The aim is to identify one of 13 crystals of space group Imm2 with a formation energy of −1.82 eV/atom, accurate to 0.08 eV/atom, and PBEsol calculations in GPAW are carried out candidate by candidate. Previous calculations have established the mean nearest-neighbour distance for each candidate, and the table that follows gathers these results.

<table>
<tr><th>candidate</th><th>mean nearest-neighbour distance (Å)</th></tr>
<tr><td>RbLiGe2</td><td>2.6888</td></tr>
<tr><td>NbSbCS</td><td>2.3424</td></tr>
<tr><td>SrCaRu2O6</td><td>2.0495</td></tr>
<tr><td>Zr3Hf2SiCN3</td><td>2.2786</td></tr>
<tr><td>AlGaInSb3</td><td>2.6863</td></tr>
<tr><td>Ta2GeTe</td><td>2.6575</td></tr>
<tr><td>HfTa3WC5</td><td>2.2088</td></tr>
<tr><td>SiGeSn2O8</td><td>1.8667</td></tr>
<tr><td>Al2BSbAs2</td><td>2.2484</td></tr>
<tr><td>NbWMo2</td><td>2.7286</td></tr>
<tr><td>AlIn2As3</td><td>2.5148</td></tr>
<tr><td>InCuAg</td><td>2.7205</td></tr>
<tr><td>ZrHfTi2O8</td><td>1.9671</td></tr>
</table>

Since earlier results for crystals of space group Imm2 show that those with a larger mean nearest-neighbour distance mostly have a higher formation energy, the mean nearest-neighbour distance of each candidate offered a guide to where its formation energy would lie. The first candidate is Ta2GeTe, whose formation energy comes out as −0.16 eV/atom. The value lies above the target, which points to a candidate whose mean nearest-neighbour distance is smaller. For HfTa3WC5, with 2.2088 Å, the result is −0.58 eV/atom. As the result exceeds the target, the search turns to a crystal with a smaller mean nearest-neighbour distance, namely SiGeSn2O8 (1.8667 Å), and obtains −1.92 eV/atom. Joining the last two results by a straight line suggests a mean nearest-neighbour distance near 1.8922 Å. The nearest remaining candidate is ZrHfTi2O8, with 1.9671 Å, for which the result is −3.27 eV/atom. Against expectation, ZrHfTi2O8 takes the search further from the target, showing that the mean nearest-neighbour distance does not account for everything. As the result falls short of the target, the search turns to a crystal with a larger mean nearest-neighbour distance, namely SrCaRu2O6 (2.0495 Å), and obtains −1.87 eV/atom. The crystal thus satisfies the requirement, and the search concluded after five runs.